We are looking for a crystal with an estimated Vickers hardness of 30.3 GPa, within 1.0 GPa, among 14 crystals that contain silicon. The estimated Vickers hardness of each candidate is calculated with PET-OMat-S in UPET, one by one.

We can start from earlier results, which give the following values of formation energy for the candidates.

```
candidate   structure  formation energy (eV/atom)
Si5Ge8Sn3          Cm                       0.060
Si9Sn             I-4                       0.044
Si2Ge3Sn3        P3m1                       0.137
Si2Ge3Sn           Cm                       0.066
Si5Ge5SnC          Cm                       0.123
Si7Sn5             Cm                       0.161
Si3Ge2Sn           Cm                       0.088
Si7Ge5             Cm                       0.018
Si6Ge3Sn2C         Cm                       0.261
Si3N4           Fd-3m                      -1.010
Si7Sn            Amm2                       0.084
Si5Ge4Sn3        P31m                       0.116
SiSn             R-3m                       0.250
Si8GeSn3           P1                       0.090
```

Among crystals that contain silicon, a higher formation energy has mostly gone together with a lower estimated Vickers hardness in earlier results. That helps decide which candidate to try. Our first calculation, for Si5Ge5SnC, gives 7.9 GPa. That falls short of the target, which points to a lower formation energy. The choice is Si7Ge5, with a formation energy of 0.018 eV/atom, and it comes out at 8.1 GPa. The value lies below the target. A crystal with a lower formation energy should help, so Si3N4 (-1.010 eV/atom) is next, giving 37.6 GPa. After three runs, the search comes up empty. Going by the results so far and the rule that guided the search, the crystal we want should have a formation energy between -1.010 eV/atom and 0.018 eV/atom, yet none of the remaining candidates falls in that window. The closest result was that of Si3N4, at 37.6 GPa.